I look for the biaxial strain in the (0001) plane at which the volume per atom of TiSiC2 (P3m1) comes to 11.671 Å³, within 0.020 Å³, using PBEsol in Quantum ESPRESSO. Only the settings -0.8, 0, +0.8 and +1.6 % can be calculated here.

At 0 %, the first result is 11.559 Å³. Because stretching a crystal usually gives it more volume and the current value is too low, the next setting to try is +0.8 %. It gives 11.662 Å³. This falls within the tolerance, so I ended the search.